This section determines the strain along [001] under uniaxial stress for which the uniaxial stress of CdTe (zinc blende) is -0.386 GPa within 0.040 GPa. All runs use PBE in GPAW. Runs are available at -1.6, -0.8, +0.8 and +1.6 % and at no intermediate or further settings.

At +0.8 %, the first calculation gives 0.192 GPa.

So far the result is too high. From physics, more stretching needs more tensile stress. Accordingly, -1.6 % was run next, and it gave -0.363 GPa. This is sufficiently close to the target of -0.386 GPa, so the search ends after two runs.